To locate the pressure at which SiO2 (rutile) attains a minimum direct gap of 5.71 eV within 0.02 eV, we performed PBEsol calculations in VASP at several settings. Only the settings 0, 2.5, 5 and 7.5 GPa are admissible in the runs, which means that the search proceeds over these values alone.

Starting at 0 GPa, we obtain 5.32 eV. The extreme setting used in the first run produced a value that was too low, which leaves only one side of the range open. The run with 5 GPa follows and gives 5.58 eV. Fitting a straight line to the last two results suggests a setting of about 7.5 GPa. The run at 7.5 GPa, which is closest to this estimate, gives 5.70 eV. Since this falls inside the tolerance, the search ends, after three runs in total.